Which thickness of a film with (110) faces gives WSiGe (I4mm) a mean nearest-neighbour distance of 2.5573 Å, to within 0.0030 Å? We find out by calculating with rev-vdW-DF2 in CP2K. The settings we can actually compute are 4.6, 9.2, 13.8 and 18.4 Å, and that is the full list.

Running first at 13.8 Å, we get 2.5767 Å. We need a lower value but can't tell the direction from one run, so we check 18.4 Å. It gives 2.5912 Å. That moves the value the wrong way, so we try 9.2 Å on the opposite side and get 2.5567 Å. That is within the tolerance, so we stop here after three runs.

Let's put every run in one table, in the order we made them.

```
thickness (Å)  mean nearest-neighbour distance (Å)
13.8                                        2.5767
18.4                                        2.5912
9.2                                         2.5567
```